This section determines, by calculation with LDA (VWN) in FLEUR MaX-R8.1, the pressure that gives HfV (WC type) a net spin moment per atom of 0.01 μB to within 0.03 μB. The crystal structures had previously been relaxed with PBEsol. At settings other than 0, 5, 10 and 20 GPa, no runs could be done.

Starting at 0 GPa, one obtains 0.50 μB. At the outermost setting the first result exceeds the target. The remaining candidates all lie on one side of it, so 10 GPa follows, with the result 0.37 μB. Since the result moved toward the target without reaching it, the next run is made further on, at 20 GPa. It yields 0.00 μB. The result therefore agrees with the target of 0.01 μB within the tolerance, and no further run is needed.